## The band gap of crystals that contain gallium: locating a match

The task: find, among 10 crystals that contain gallium, a crystal whose band gap equals 2.5 eV to within 0.1 eV. PBE calculations in Quantum ESPRESSO 7.5 handle one candidate at a time. All structures were relaxed with PBEsol before these calculations. The table below lists the known mean atomic mass of each candidate.

| candidate | structure | mean atomic mass (u) |
|---|---|---|
| Sc4AlGa3O12 | R3 | 30.40 |
| AlGaIn2Te6 | P1 | 109.19 |
| GaAlP2 | P-4m2 | 39.66 |
| GaCuS2 | I-42d | 49.35 |
| NaAlGa | P4/nmm | 39.90 |
| AlGa4BN6 | P3m1 | 33.39 |
| Ga2In3Sb5 | R3m | 109.27 |
| GaBAsN | R3m | 42.37 |
| GaIn2Sb3 | Cm | 110.77 |
| GaAlP2 | Pm | 39.66 |

Among crystals that contain gallium, a higher mean atomic mass mostly goes with a smaller band gap, according to earlier results. This guides our choice of candidates.

We start with NaAlGa, which gives 0.0 eV. Too low, so we turn to a lower mean atomic mass and pick Sc4AlGa3O12 (30.40 u). The result is 4.1 eV. A straight line through the last two results places the target at a mean atomic mass of about 34.11 u. Among the remaining candidates, AlGa4BN6 comes nearest, with 33.39 u, and gives 2.5 eV. This meets the target 2.5 eV, so this crystal is the one we look for. The search ends after three runs.